We seek the biaxial strain in the (11-20) plane for which the calculated in-plane stress of SiGe3 (R3m) equals 3.2 GPa within 0.4 GPa. All runs use PBE in CP2K 2026.2. The admissible settings are -2.4, -1.2, +1.2 and +2.4 %, and no values between them are computed.

The search starts at -2.4 %. The result there is -4.1 GPa. Result so far: too low. Physical basis for the next step: more stretching needs more tensile stress. Next setting: -1.2 %, giving -2.0 GPa. The change was in the right direction but too small. Going on to +1.2 % gives 1.8 GPa. A linear estimate gives about +2.1 %. The next run uses the nearest available setting, +2.4 %, and yields 3.4 GPa. Since this value is within the tolerance, no further run is needed. In total, the search took four runs.